**Tuning the volume per atom of PdPt3Si2Ge2 (Pm) through the strain along [001] under uniaxial stress**

To find the strain along [001] under uniaxial stress at which PdPt3Si2Ge2 (Pm) attains a volume per atom of 15.54 Å³, within 0.01 Å³, we performed a series of PBEsol calculations with GPAW 26.7.0. Since runs are possible only at -0.8, 0, +0.8 and +1.6 %, the answer is restricted to these values.

At 0 %, the initial run gives 15.51 Å³. It is known that stretching a crystal usually gives it more volume. As the current result was too low, this pointed to +0.8 % as the next setting, and the run there gave 15.54 Å³. This value lies within the tolerance, so the search was complete after two runs.